Using UPET with PET-MAD-S 1.6, we determine the biaxial strain in the (001) plane at which the density of Li2CdSnS4 (Pmn2_1) comes to 3.39 g/cm³, allowing a tolerance of 0.01 g/cm³. Runs are limited to 0, +1.2, +2.4 and +3.6 %, and no intermediate settings are available.

The first run, at +2.4 %, gives 3.29 g/cm³.

So far the value is too low. It is known that stretching a crystal usually lowers its density. The search therefore moves to +1.2 %, which gives 3.34 g/cm³.

Drawing a straight line through the two most recent points gives about 0.0 % for the target. The closest setting we can use is 0 %, and it yields 3.39 g/cm³.

The deviation from the target is now within the tolerance. In all, three runs were made.